Screening crystals that contain carbon for a wanted value of Fermi velocity

I want to find, among 14 crystals that contain carbon, one with a Fermi velocity of 2.218 ×10⁵ m/s within 0.200 ×10⁵ m/s. Each candidate is calculated separately with PBEsol in Quantum ESPRESSO 7.5. From earlier calculations, the candidates have the following mean nearest-neighbour distances.

<table>
<tr><th>candidate</th><th>mean nearest-neighbour distance (Å)</th></tr>
<tr><td>TaVC2 (P4/mmm)</td><td>2.148</td></tr>
<tr><td>WMoCO (P3m1)</td><td>2.001</td></tr>
<tr><td>TaNbC2 (R-3m)</td><td>2.217</td></tr>
<tr><td>WMoC (P3m1)</td><td>2.104</td></tr>
<tr><td>ZrNbCN (R3m)</td><td>2.233</td></tr>
<tr><td>VFeC (P3m1)</td><td>1.928</td></tr>
<tr><td>CrC (WC type)</td><td>2.018</td></tr>
<tr><td>Ti2CN (P-3m1)</td><td>2.126</td></tr>
<tr><td>TaVCN (P4/mmm)</td><td>2.116</td></tr>
<tr><td>TiWCN (P3m1)</td><td>2.158</td></tr>
<tr><td>WMoGeC (P3m1)</td><td>2.294</td></tr>
<tr><td>HfNbCN (R3m)</td><td>2.229</td></tr>
<tr><td>GeSnPbC (R3m)</td><td>2.353</td></tr>
<tr><td>FeCuBC (Amm2)</td><td>1.833</td></tr>
</table>

In earlier results for crystals that contain carbon, the Fermi velocity is mostly higher when the mean nearest-neighbour distance is larger. This tells me which candidate to try. My first choice is TaNbC2, which gives 7.454 ×10⁵ m/s. The result is above the target. Next I try VFeC, whose mean nearest-neighbour distance is smaller (1.928 Å), and obtain 2.286 ×10⁵ m/s. This is the crystal I was looking for, found after two runs.